### Selection from crystals that contain iron by net spin moment per atom outside the frozen 4f shells

The search covers 13 crystals that contain iron, with the aim of finding a net spin moment per atom outside the frozen 4f shells of 1.04 μB (tolerance 0.05 μB). Candidates were calculated one after another with PBE in VASP 6.6.1. The volume per atom of each candidate, taken from earlier calculations, is listed below.

| candidate | structure | volume per atom (Å³) |
|---|---|---|
| HoGa3Fe2 | Cmcm | 16.25 |
| NdAl8Fe4 | I4/mmm | 14.93 |
| Ho2Ga3Fe14C2 | C2/m | 12.71 |
| Sm11Mg9Fe4 | Cmmm | 25.67 |
| Er2Mn5Fe6Co6 | R-3m | 12.82 |
| Sm2Fe4NiB4 | C2/m | 12.44 |
| NdFe6Si6 | P6/mmm | 13.03 |
| Pr2TbFe3Ru8 | Immm | 17.34 |
| Tb2Ga3Fe14C2 | C2/m | 12.78 |
| TbFe10Ge2 | P4/nmm | 13.17 |
| TmYFe4Ge4 | P4/mmm | 15.97 |
| SmFe6S8 | R-3 | 15.69 |
| NdFe12B6 | R-3m | 10.41 |

Among crystals that contain iron, a larger volume per atom has mostly gone with a smaller net spin moment per atom outside the frozen 4f shells in earlier results, and the selection was made accordingly. Starting with HoGa3Fe2, the net spin moment per atom outside the frozen 4f shells comes out as 0.00 μB. Too low. Moving to a smaller volume per atom, the next candidate is NdFe12B6 (10.41 Å³), which yields 1.01 μB. This crystal meets the criterion, and the search stops here.